The question is which share of O replaced by S gives Al4CO4 (Cmc2_1) a lattice parameter b of 8.5833 Å, with a tolerance of 0.0050 Å. Runs with HSE06 in the unnamed plane-wave code settle it. The calculations cover only the settings 0, 3.12, 6.25 and 12.5 %.

The search opens with a run at 6.25 %. It yields 8.5918 Å. Too high a value and only one run leave the direction open. A second calculation at 0 % returns 8.5522 Å. Since the target falls between the values at 0 % and 6.25 %, the next run goes to 3.12 %, which lies between them. We obtain 8.5686 Å. No available setting meets the target of 8.5833 Å. It lies between the results for the neighbouring settings 3.12 % and 6.25 %, but both miss the tolerance. The search reports 6.25 % as the closest, with 8.5918 Å, and a linear interpolation places the target at about 5.1 %.